Among 9 crystals of two elements, a crystal with a band gap of 4.675 eV, within 0.200 eV, is sought. Candidates are calculated one after the other with G0W0@PBEsol in VASP. The structures used here had been relaxed beforehand with r2SCAN.

For all candidates, the mean atomic mass is known in advance. The values are given in the following table.

| candidate | structure | mean atomic mass (u) |
|---|---|---|
| K3Bi | Fm-3m | 81.6 |
| Ga2O3 | R-3c | 37.5 |
| Al3Pd2 | P-3m1 | 58.8 |
| GaPt | CsCl type | 132.4 |
| AlPd | CsCl type | 66.7 |
| ZrS2 | Pca2_1 | 51.8 |
| GaN | wurtzite | 41.9 |
| MgS | rock salt | 28.2 |
| CdSe | zinc blende | 95.7 |

The selection is guided by a trend seen in earlier results for crystals of two elements: where the mean atomic mass is higher, the band gap is mostly smaller. A first calculation was made for CdSe, giving 1.161 eV. Since the result was too low, Ga2O3 was chosen next for its lower mean atomic mass of 37.5 u. A value of 4.601 eV was obtained. Since this crystal meets the target, it is taken as the result of the search, which required two runs.